**Searching crystals that contain oxygen for a target bulk modulus**

We search among 9 crystals that contain oxygen for one with a bulk modulus of 272 GPa within 3 GPa, computing one candidate at a time with SevenNet-l3i5 in SevenNet 0.13.0.

The table below lists the volume per atom of each candidate from earlier calculations.

```
candidate         volume per atom (Å³)
TiFe2BiO6 (R3)                    12.2
ZnCdSnO4 (Imma)                   13.3
BaZnSeO (Pm)                      23.3
SiGePb2O8 (C2/m)                  11.6
TaIrO4 (Cmmm)                     11.5
ZrHfGeSnO8 (Pm)                   12.1
NbAsO4 (Cmmm)                     12.4
MgZnCdO3 (P-3m1)                  11.1
Y2ScAlO6 (P-6m2)                  13.0
```

Among crystals that contain oxygen, a larger volume per atom has mostly gone together with a lower bulk modulus in earlier results, and the search makes use of this. The first candidate is ZnCdSnO4, and its bulk modulus comes out as 132 GPa. This is too low, so we take a crystal with a smaller volume per atom next: TaIrO4, whose volume per atom is 11.5 Å³. It gives 274 GPa. The result lies within the tolerance. We take this crystal as the answer and end the search.